**Setting the volume per atom of ZrHfO4 (P-4m2) by adjusting the biaxial strain in the (001) plane**

I ask at which biaxial strain in the (001) plane the volume per atom of ZrHfO4 (P-4m2) reaches 10.938 Å³, within 0.020 Å³, and answer this with r2SCAN calculations in VASP 6.6.1. Only the settings -3, -2, -1 and 0 % could be computed, so the answer has to be chosen from among them.

My first run, at 0 %, gives 11.113 Å³.

At this point my result was too high. It is known that stretching a crystal usually gives it more volume, so the next setting I chose was -2 %, and it yielded 10.777 Å³.

Drawing a straight line through the two most recent results, I place the target at about -1.0 %. The calculation at -1 %, the closest setting available, yields 10.941 Å³.

This is close enough to 10.938 Å³ to meet the tolerance, and I stopped there.